At which strain along [100] under uniaxial stress does the density of LaYAl2O6 (I-42m) reach 5.788 g/cm³, within 0.005 g/cm³? This is answered by calculations with PBE in VASP. Calculations are available only at the following settings: -1.6, -0.8, 0, +0.8 and +1.6 %.

At 0 %, the starting point, the calculation gives 5.838 g/cm³. The value so far is too high. Since stretching a crystal usually lowers its density, the next run moves to +0.8 %, which gives 5.812 g/cm³. A linear estimate from the last two points puts the target near +1.54 %, so the run is made at +1.6 %, the closest setting available, and gives 5.785 g/cm³. The deviation from the target is now within the tolerance. The search therefore ends after three runs.